At which biaxial strain in the (010) plane does the in-plane stress of Co4NiPtRu2 (P2/m) come to 5.28 GPa, within 1.00 GPa? This is answered by PBE calculations carried out in GPAW. Runs are restricted to -3, -1.5, +1.5 and +3 %, and no other settings can be used.

A first run is made at +3 %, giving 10.11 GPa.
It is known that more stretching needs more tensile stress. With the current value too high, −1.5 % was therefore chosen next, and −5.98 GPa was obtained.
A linear estimate from the last two runs puts the target near +1.6 %. At +1.5 %, the closest setting available, 5.31 GPa is obtained.
This is within the tolerance, and the search ends.